## Finding the biaxial strain in the (10-10) plane that gives Re (hcp) a wanted density

This section searches for the biaxial strain in the (10-10) plane that brings the density of Re (hcp) to 21.4 g/cm³, within 0.1 g/cm³. All runs use EAM in LAMMPS. Only the settings -3, -1.5, 0, +1.5 and +3 % are open to us for calculations.

The search starts at -3 %, where the result is 21.8 g/cm³. The current value is too high, and stretching a crystal usually lowers its density. The next setting is therefore 0 %. It returns 21.0 g/cm³. Drawing a straight line through the last two results, we place the target at about -1.5 %. At -1.5 %, the nearest setting we can use, the result is 21.4 g/cm³. This meets the target of 21.4 g/cm³ within the tolerance, and the search finishes after three runs.